**Worked example: which biaxial strain in the (001) plane yields the wanted in-plane stress for Ge2SiN4 (P2_1/m)**

Exercise: find the biaxial strain in the (001) plane for which the in-plane stress of Ge2SiN4 (P2_1/m) equals 3.089 GPa to within 0.600 GPa. We use PBEsol, as implemented in VASP. The calculations are limited to the settings -1.5, -0.75, +0.75 and +1.5 %.

Step 1: run at -1.5 %. The value is -6.033 GPa. Physics helps here: more stretching needs more tensile stress. The current value is too low. So we move to +0.75 %. Its result is 2.814 GPa. The result at +0.75 %, 2.814 GPa, is close enough to 3.089 GPa. We stop after two runs.